## Identification of a crystal with a specified density of states near the Fermi level among crystals that contain yttrium

The following question is considered: which of 11 crystals that contain yttrium has a density of states near the Fermi level of 0.259 states/eV per atom, within 0.040 states/eV per atom? The density of states near the Fermi level is obtained with r2SCAN in the unnamed code, one candidate after another. The crystal structures had been relaxed beforehand with PBEsol.

The following table gives the mean atomic mass of the candidates, which is available before any calculation is made.

| candidate | mean atomic mass (u) |
|---|---|
| YPt5 (P6/mmm) | 177 |
| YTe (WC type) | 108 |
| YNi (Pnma) | 74 |
| Y3Hf3CoHg2 (Amm2) | 140 |
| YGa2 (P6/mmm) | 76 |
| Y2Al3SiSn (Cm) | 58 |
| YCo2Ge2 (I4/mmm) | 70 |
| LaYV2O6 (P-3m1) | 43 |
| YRu2Si2 (I4/mmm) | 69 |
| YScFe4 (F-43m) | 60 |
| YC2 (I4/mmm) | 38 |

In earlier results for crystals that contain yttrium, the density of states near the Fermi level mostly rises with the mean atomic mass, a higher mean atomic mass going with a higher density of states near the Fermi level. This trend guides the selection. For the first candidate, LaYV2O6, the calculation gives 0.358 states/eV per atom. A crystal with a lower mean atomic mass is needed because the last value is too high. The choice falls on YC2 (mean atomic mass 38 u), which gives 0.240 states/eV per atom. This crystal is therefore the one that was sought, and the search ends.